**Which pressure gives BeSe (zinc blende) the wanted minimum direct gap**

Using PBEsol in GPAW 26.7.0, I searched for the pressure at which BeSe (zinc blende) has a minimum direct gap of 4.50 eV, to within 0.03 eV. The available runs cover 0, 3, 6 and 12 GPa and nothing in between.

I start at 0 GPa and get 4.25 eV. My first run used a setting at one end of the available range, and the value came out too low. That left only the settings on one side. I ran 6 GPa next, and it gave 4.75 eV. The linear estimate from the last two points is 3.0 GPa. I take 3 GPa as the nearest available setting. It gives 4.51 eV. That is close enough, so no further runs were needed.